### Search among crystals that contain nitrogen for a target formation energy

Using revTPSS in VASP, we searched among 12 crystals that contain nitrogen for one whose formation energy is 0.4295 eV/atom, allowing a deviation of 0.0900 eV/atom, and calculated the candidates one by one.

Earlier calculations have already given the mean nearest-neighbour distance for every candidate, and these values are collected in the following table.

| candidate | structure | mean nearest-neighbour distance (Å) |
|---|---|---|
| Y3AlInN5 | R3m | 2.33 |
| CdCN2 | R-3m | 1.52 |
| ScN | P6_3/mmc | 2.16 |
| GaInN2 | P3m1 | 2.00 |
| Mg4Si2GeSnN8 | P1 | 1.86 |
| TaN | rock salt | 2.20 |
| AlMoN2 | P-3m1 | 2.06 |
| CdSiN2 | R-3m | 1.80 |
| PaN | rock salt | 2.46 |
| NbN | rock salt | 2.22 |
| CdGeN2 | R-3m | 1.88 |
| Sc4AlGaN6 | Cmmm | 2.14 |

Since earlier work on crystals that contain nitrogen found that a larger mean nearest-neighbour distance usually accompanies a lower formation energy, the candidates were chosen with this in mind.

The first candidate was PaN, whose formation energy came out as -1.7279 eV/atom. Since the value lay below the target, the next candidate was CdSiN2, which has a smaller mean nearest-neighbour distance of 1.80 Å, and its calculation returned 0.4689 eV/atom. The search therefore stopped with this crystal as the one being looked for.